Finding the share of Y replaced by Lu that gives YMgCu (P-62m) a chosen lattice parameter c

This search looks for the share of Y replaced by Lu that gives YMgCu (P-62m) a lattice parameter c of 3.8816 Å. The tolerance is 0.0007 Å. Each run uses SevenNet-l3i5 in SevenNet. Settings are fixed in advance. They are 0, 5.56, 11.11 and 16.67 %, and runs are possible at these only.

First run: at 0 %, the value is 3.8957 Å. The first run used the setting at one end of the range. Its value was too high. Only settings on one side remain. The next run uses 5.56 %. It gives 3.8904 Å. A straight line through the last two runs reaches the target at about 14.8 %. The nearest available setting is 16.67 %. It gives 3.8816 Å. This lies within the tolerance. The search took three runs.